The aim here is to find the thickness of a hydrogen-capped film with (11-20) faces at which Si3Ge (R3m) has an ionisation energy of 4.755 eV, within 0.010 eV. The ionisation energy was calculated with PBEsol in VASP 6.6.1. Only the settings 5.8, 7.8, 9.7 and 11.6 Å are accessible in these calculations.

A first run at 11.6 Å gives 4.534 eV. Because the first run was made at an extreme setting and its value came out too low, the search can move in one direction only. With 7.8 Å, the result is 4.631 eV. The last step helped but was not large enough. A run further on, at 5.8 Å, gives 4.752 eV. With 4.752 eV at 5.8 Å, the target is met, after three runs.

All of the runs described in this section are summarized below, in the sequence in which they were performed.

```
thickness (Å)  ionisation energy (eV)
11.6                            4.534
7.8                             4.631
5.8                             4.752
```